Fermi velocity of TaNbCN (P4/mmm) as a function of biaxial strain in the (100) plane

We look for the biaxial strain in the (100) plane that brings the Fermi velocity of TaNbCN (P4/mmm) to 8.679 ×10⁵ m/s. A deviation of 0.020 ×10⁵ m/s is allowed. The method is WC, in FLEUR. Relaxation of the structures was done earlier, with r2SCAN. We can run the calculation at -2.4, -1.2, 0, +1.2 and +2.4 % only.

We begin at 0 % and get 8.334 ×10⁵ m/s. The result is too low. To find which way to go, the next run is at -1.2 %. It gives 8.456 ×10⁵ m/s.

A straight line through the last two runs reaches the target at about -3.4 %. The nearest available setting is -2.4 %. It gives 8.671 ×10⁵ m/s. The value lies within the tolerance, so we stop.